Looking through crystals of four elements for the right elastic constant C11

The task is to pick out, from 10 crystals of four elements, one with an elastic constant C11 of 122.3 GPa within 5.0 GPa. The candidates are calculated singly with PBEsol in VASP.

We already have the volume per atom for all candidates from earlier work, as follows.

| candidate | structure | volume per atom (Å³) |
|---|---|---|
| Al4As2PN | R3m | 18.9 |
| Cu2HgSiTe4 | I-42m | 27.4 |
| Y2AlInN4 | P3m1 | 15.4 |
| NaLaZr2O6 | P4/mmm | 13.8 |
| Li5MoP2N | P4/mmm | 12.3 |
| BeCd3SeS3 | R3m | 22.9 |
| ZnCd2HgTe4 | P-4m2 | 32.7 |
| KLiHgTe2 | I-4m2 | 30.0 |
| LiSiBS4 | I-4 | 18.0 |
| Mg3Zn2CdS6 | P3m1 | 21.8 |

In earlier results for crystals of four elements, those with a larger volume per atom have tended to show a lower elastic constant C11, and we use that to choose the next candidate.

The search opens with Y2AlInN4. Its elastic constant C11 is 188.7 GPa. The result is above the target, so the next pick has a larger volume per atom. That is BeCd3SeS3, with 22.9 Å³, and it gives 100.4 GPa. Going by a linear estimate from the last two results, the target lies at a volume per atom of about 21.0 Å³. The best match left is Mg3Zn2CdS6 at 21.8 Å³, giving 93.8 GPa. With Mg3Zn2CdS6, the value went the wrong way. So the volume per atom is only part of the picture, and we continue. Since we fell short, the next candidate is Al4As2PN, whose volume per atom is smaller at 18.9 Å³. It comes out at 120.0 GPa. With that, we have found the crystal we wanted, and no further candidates need checking.